The task is to find, among 12 crystals that contain nitrogen, a crystal whose band gap is 0.77 eV, with a tolerance of 0.06 eV. Each candidate is calculated in turn using PBEsol in FLEUR. The calculations use structures that had previously been relaxed with LDA. The candidates, with their known mean atomic mass, are listed in the following table.

```
candidate,structure,mean atomic mass (u)
Sc3AlIn2N6,C2/m,39.63
YGaBiN3,P3m1,68.27
LuInN2,P3m1,79.45
ScGaN2,R-3m,35.67
AlN,zinc blende,20.49
Mn6ZnInN2,P4/mmm,53.78
YScAl2N4,Pmmm,30.48
Y6GaInN8,C2/m,51.88
TaMo3N2,C2/m,82.80
ZrGe5N8,R-3m,40.46
TiTaN2,P4/mmm,64.21
ScInN2,P3m1,46.95
```

Earlier results for crystals that contain nitrogen show that those with a higher mean atomic mass mostly have a smaller band gap. This guides the choice of the next candidate.

First, AlN is calculated, giving 3.20 eV. The result is above the target. We therefore move to a higher mean atomic mass and take YGaBiN3 (68.27 u), which gives 0.43 eV. The last two results, taken on a straight line, point to a mean atomic mass of about 62.41 u. We therefore take TiTaN2, whose mean atomic mass of 64.21 u is nearest, and obtain 0.00 eV. Contrary to the rule of thumb, TiTaN2 takes us further from the target. Clearly mean atomic mass is not the only factor, and we continue. Since the value falls short of the target, the next candidate should have a lower mean atomic mass. This is ScInN2, at 46.95 u, which yields 1.54 eV. From the last two results, a straight line suggests a mean atomic mass of about 55.58 u. The remaining candidate closest to this is Mn6ZnInN2 (53.78 u), giving 0.00 eV. Assuming a straight line through the last two results gives an estimated mean atomic mass of 50.37 u. Of the candidates still open, Y6GaInN8, with 51.88 u, is closest. It gives 0.74 eV. So Y6GaInN8 is the crystal sought, with a value of 0.74 eV against 0.77 eV, found after six runs in all.